### Looking through crystals of space group P-3m1 for a wanted maximum zone-centre phonon frequency without LO shift

Aim: among 13 crystals of space group P-3m1, find one with a maximum zone-centre phonon frequency without LO shift of 348.7 cm⁻¹ (tolerance 30.0 cm⁻¹). Each candidate is calculated in turn with r2SCAN, using the unnamed plane-wave code.

The candidates and their mean nearest-neighbour distances, known from earlier runs:

\begin{tabular}{lr}
\hline
candidate & mean nearest-neighbour distance (Å) \\
\hline
BaSr2Ti3O9 & 2.126 \\
AlCu2Ag & 2.595 \\
CuAg3Sn4 & 2.735 \\
BaSr2Zr3O9 & 2.244 \\
BaSr2Hf3O9 & 2.231 \\
Sc2GaN3 & 2.192 \\
CuAuSn2 & 2.683 \\
K2PtC2 & 2.103 \\
GaIn2SbAs2 & 2.806 \\
HfNb2CN2 & 2.208 \\
Al3Rh2 & 2.500 \\
Gd2O3 & 2.313 \\
Ta2NbC3 & 2.226 \\
\hline
\end{tabular}

Guide for the search: among crystals of space group P-3m1, the mean nearest-neighbour distance and the maximum zone-centre phonon frequency without LO shift have mostly moved in opposite directions in earlier results, a larger mean nearest-neighbour distance going with a lower maximum zone-centre phonon frequency without LO shift.

For CuAuSn2, taken first, the calculated maximum zone-centre phonon frequency without LO shift is 203.9 cm⁻¹.

The value is too low, so the next pick has a smaller mean nearest-neighbour distance. AlCu2Ag, with 2.595 Å, gives 323.2 cm⁻¹.

This crystal meets the target of 348.7 cm⁻¹. Search ended after two runs.